**Screening of crystals of space group P-4m2 for a target longitudinal speed of sound**

The aim of this search is to identify, among 12 crystals of space group P-4m2, one whose longitudinal speed of sound equals 3.272 km/s to within 0.200 km/s. Each candidate was calculated individually with UPET 0.3.1 at the PET-OMAD-S level. The table below gives the mean nearest-neighbour distance of each candidate, taken from earlier calculations.

```
candidate	mean nearest-neighbour distance (Å)
Al4AsP3	2.3837
SiPb2C	2.4271
Nb2FeRuSb2	2.5821
InBSb2	2.4558
InB3P4	2.0500
HgCdTe2	2.8163
B2SbAs	2.1391
TiAl2W5	2.5448
HgCdSe2	2.6398
Cu2ICl	2.3856
Y3GaN4	2.1602
TaPt2W5	2.5743
```

Previous results for crystals of space group P-4m2 show a general tendency for the longitudinal speed of sound to be lower when the mean nearest-neighbour distance is larger, and candidates were chosen with this in mind. Starting with InB3P4, the calculated longitudinal speed of sound is 7.529 km/s. Being above the target, this result points to a larger mean nearest-neighbour distance. HgCdSe2, with 2.6398 Å, was therefore calculated next and gives 3.203 km/s. The search thus ends with this crystal, whose value agrees with the target of 3.272 km/s within the tolerance.